Matching a target effective electron mass within crystals of four elements

We search 11 crystals of four elements for an effective electron mass of 0.14 mₑ within 0.02 mₑ, computing one candidate at a time with PBEsol in VASP 6.6.1.

The following table shows, for each candidate, the band gap that earlier calculations report.

| candidate | structure | band gap (eV) |
|---|---|---|
| Ga2In2GeO8 | C2/m | 1.5 |
| ScAl4InN6 | P3m1 | 1.6 |
| SiGe2SnO8 | Pm | 1.7 |
| K2TaPO6 | Fm-3m | 2.8 |
| Mg6TeSeS4 | R3 | 2.6 |
| YAlIn2N4 | C2/m | 1.0 |
| CsKSn2Cl6 | P4/mmm | 0.5 |
| Ba2ZnMoO6 | Fm-3m | 2.2 |
| YScIn4N6 | Cm | 1.3 |
| Al3GaIn4P8 | P3m1 | 1.3 |
| ScGaHgO4 | R3m | 0.9 |

Past results for crystals of four elements guide the search. In these crystals a larger band gap mostly means a larger effective electron mass.

First you compute Mg6TeSeS4 and get 0.23 mₑ. Since the value exceeds the target, Ba2ZnMoO6 comes next, with a smaller band gap of 2.2 eV. It gives 1.41 mₑ. The rule of thumb fails for Ba2ZnMoO6, whose result lies further from the target. Other factors besides the band gap matter, and the search continues. Since the value exceeds the target, CsKSn2Cl6 comes next, with a smaller band gap of 0.5 eV. It gives 0.14 mₑ. That matches the target of 0.14 mₑ, and the search ends after three runs.